Among 9 crystals of space group R-3, we look for one with a band gap of 2.44 eV ± 0.10 eV. Candidates are calculated one by one with PBEsol in the unnamed code.

Earlier calculations give the volume per atom of each candidate:

<table>
<tr><th>candidate</th><th>volume per atom (Å³)</th></tr>
<tr><td>RbAsF6</td><td>15.71</td></tr>
<tr><td>Br</td><td>32.12</td></tr>
<tr><td>TiZnO3</td><td>10.22</td></tr>
<tr><td>C</td><td>5.54</td></tr>
<tr><td>CaSnS3</td><td>23.54</td></tr>
<tr><td>CaMnF6</td><td>14.60</td></tr>
<tr><td>Si</td><td>17.72</td></tr>
<tr><td>ZnGeO3</td><td>9.91</td></tr>
<tr><td>MnZnF6</td><td>11.95</td></tr>
</table>

The choice follows a trend from earlier results for crystals of space group R-3: where the volume per atom is larger, the band gap is mostly smaller. We begin with Si. Its band gap comes out as 0.00 eV. The value is too low. Moving to a smaller volume per atom, we take C, whose volume per atom is 5.54 Å³, and obtain 3.33 eV. A straight line through the two latest results reaches the target at a volume per atom near 8.80 Å³. ZnGeO3 has the closest volume per atom of the remaining crystals, 9.91 Å³, and yields 2.38 eV. With this result, the crystal fits the target of 2.44 eV, and no further candidates are needed. The search took three runs.